The task is to find one of 13 crystals of two elements whose mean nearest-neighbour distance is 2.65 Å, within 0.04 Å. The mean nearest-neighbour distance is obtained from calculations with MACE-MPA-0 in MACE, made for a single candidate at a time. The mean atomic mass is already known for every candidate and is listed in the table below.

```
candidate,structure,mean atomic mass (u)
In3Ni,Immm,101
Co3Pd,Imm2,71
IrRe3,I4/mmm,188
HfO2,fluorite,70
SrPb,Cmcm,147
TaAs2,I4/mmm,110
TaO2,P4_2/mnm,71
RuW,Imma,142
TiMo,P4/mmm,72
CoAg,R-3m,83
CaSn3,Cu3Au type,99
Ta3Nb5,Pmmm,126
Fe4Pt,I4/mmm,84
```

Earlier results for crystals of two elements show that those with a higher mean atomic mass mostly have a larger mean nearest-neighbour distance as well, and this guides the choice among the candidates.

Taking RuW as the first candidate, we obtain a mean nearest-neighbour distance of 2.74 Å. The value is above the target, and the next candidate is therefore Ta3Nb5, whose mean atomic mass of 126 u is lower. Its result is 2.83 Å. With Ta3Nb5 the result moves away from the target rather than towards it. The mean atomic mass is thus not all that matters, though it still guides the further search. To bring the result down, a crystal with a lower mean atomic mass is chosen, namely In3Ni at 101 u, and it yields 2.74 Å. Taking the last two results as lying on a straight line, one expects the target near a mean atomic mass of 76 u. We therefore calculate TiMo, whose mean atomic mass of 72 u is the closest left, and obtain 2.63 Å. The value lies within the tolerance, so this is the crystal the search was meant to find.